Picking one of the crystals that contain copper by its Debye temperature

This search covers 12 crystals that contain copper. The aim is a Debye temperature of 518.49 K, within 7.00 K, calculated with PBEsol in the unnamed code, one crystal after another. For guidance we list the known mean atomic mass of each candidate:

| candidate | structure | mean atomic mass (u) |
|---|---|---|
| Ti2GaCu | I4/mmm | 57.25 |
| AlNiCuIr | Pmmm | 85.36 |
| Ti4Al3CoCu8 | P4/mmm | 52.48 |
| Al2CuRh | P3m1 | 55.10 |
| Al2CuAuS4 | I-4 | 55.34 |
| AlGa2Cu3O6 | C2/m | 37.76 |
| TiAlCuW | F-43m | 80.56 |
| HfCu | CsCl type | 121.02 |
| Cu5Ag3 | I4/mmm | 80.17 |
| Sr2NiCuP2 | P-6m2 | 59.90 |
| Cu2SiTe3 | Imm2 | 89.66 |
| Sr2Cu2SeSF2 | P4mm | 56.42 |

Among crystals that contain copper, a higher mean atomic mass mostly goes with a lower Debye temperature, according to earlier results. The search uses this to pick candidates.

First candidate: Al2CuRh. Its Debye temperature comes out at 386.62 K. That is too low, so we move to a crystal with a lower mean atomic mass: AlGa2Cu3O6, at 37.76 u. It gives 517.66 K. This is the crystal we want, and the search ends.